**Tuning the minimum direct gap of Ba4NbInO8 (C2/m) by pressure**

This section asks which pressure gives Ba4NbInO8 (C2/m) a minimum direct gap of 2.89 eV, within 0.01 eV, and answers it with WC calculations in GPAW. Relaxation of the crystal structures had been done with r2SCAN before the present calculations. Calculations can be done at 0, 3, 6 and 12 GPa and at no other setting.

A first calculation at 0 GPa yields 2.93 eV.

A value that is too high at the outermost setting leaves a single direction open. The search therefore continues with 6 GPa and obtains 2.85 eV.

By a linear estimate from the last two runs, the target lies at about 3.0 GPa. The next run is at 3 GPa, the nearest available setting, and gives 2.89 eV.

With this value the target of 2.89 eV is met, and no further run is needed.

Every run described above is included in the table below, which keeps the order in which the runs were made.

```
pressure (GPa)  minimum direct gap (eV)
0                                  2.93
6                                  2.85
3                                  2.89
```